## Bulk modulus of crystals that contain aluminium: search for a target value

This section searches 12 crystals that contain aluminium for a bulk modulus of 46 GPa, within 5 GPa. Calculations are done individually with the unnamed plane-wave code, using PBE. Values of mean nearest-neighbour distance for each candidate, from earlier calculations, are listed below.

```
candidate,mean nearest-neighbour distance (Å)
AlGa5Sb2As4 (P1),2.517
Al2GaN3 (P3m1),1.913
Sr4AlSbO8 (C2/m),2.120
TiNbAl6 (Cmmm),2.714
GaAlP2 (Pmn2_1),2.383
GaAlAs2 (R3m),2.482
AlIn2N3 (P3m1),2.034
Zn2Al5 (C2/m),2.808
Sc4AlN5 (I4/mmm),2.149
Al6CuPt2 (I4/mmm),2.543
BaAl4Si3 (P4/mmm),2.687
AlBP2 (P3m1),2.094
```

The selection uses a trend from earlier results for crystals that contain aluminium: where the mean nearest-neighbour distance is larger, the bulk modulus is mostly lower.

The search starts with AlBP2, which gives 102 GPa. Too high. Moving to a larger mean nearest-neighbour distance, the next run is GaAlAs2 (mean nearest-neighbour distance 2.482 Å), with a result of 64 GPa. Fitting a straight line to the last two points, the target corresponds to a mean nearest-neighbour distance near 2.666 Å. BaAl4Si3, at 2.687 Å, is the nearest candidate left and yields 45 GPa. The crystal therefore matches the target, and no further candidates are needed.